Finding the share of As replaced by Ge that gives TaAs2 (C2/m) a target lattice parameter b

We look for the share of As replaced by Ge at which TaAs2 (C2/m) has a lattice parameter b of 3.3244 Å, within 0.0020 Å, and run PBEsol calculations in GPAW 26.7.0 to find it. Runs exist only at the following settings: 0, 4.17, 8.33 and 12.5 %.

We start at 0 % and obtain 3.3734 Å. A value that is too high at the outermost setting leaves only one direction open. The search therefore tries 8.33 % next and obtains 3.3425 Å. A straight line through the two latest runs hits the target at roughly 13.2 %. At 12.5 %, the nearest available setting, the result is 3.3244 Å. That matches the target of 3.3244 Å within the tolerance, and the search ends after three runs.